The question is at which pressure the lattice parameter c of Al2TeSe4 (I4/m) comes to 6.3297 Å, within 0.0020 Å. It was answered by calculations with PET-OMat-S using UPET 0.3.1. No settings other than 0, 0.5, 1 and 1.5 GPa can be used in the calculations.

The search was begun at 0 GPa, where 6.3618 Å was obtained. Because pressure usually shortens the lattice parameters, a value that is too high indicates on which side the next setting should lie. Accordingly, 1 GPa was tried, with a result of 6.3444 Å. A linear estimate from the last two runs places the target near 1.84 GPa. The run was made at 1.5 GPa, the closest setting available, and gave 6.3286 Å. This lies within the tolerance, and the search was ended after three runs.

In the following table, each run is listed in the order of its execution.

| pressure (GPa) | c (Å) |
|---|---|
| 0 | 6.3618 |
| 1 | 6.3444 |
| 1.5 | 6.3286 |